Finding the share of Lu replaced by Zr that gives LuB2 (P6/mmm) its target lattice parameter a

We want the share of Lu replaced by Zr at which the lattice parameter a of LuB2 (P6/mmm) comes to 3.1713 Å, give or take 0.0030 Å. Calculations with PBEsol in ABINIT should tell us. The settings available for runs are 0, 33.3, 66.7 and 100 %, and only those.

At 33.3 %, the first result is 3.1897 Å. Too high so far. One run is not enough to know which way to go, so a second one at 0 % follows, giving 3.2113 Å. A straight line through the last two runs reaches the target at about 62 %. The nearest available setting is 66.7 %, which gives 3.1727 Å. Good enough: it is inside the tolerance band around 3.1713 Å, so no further runs are needed.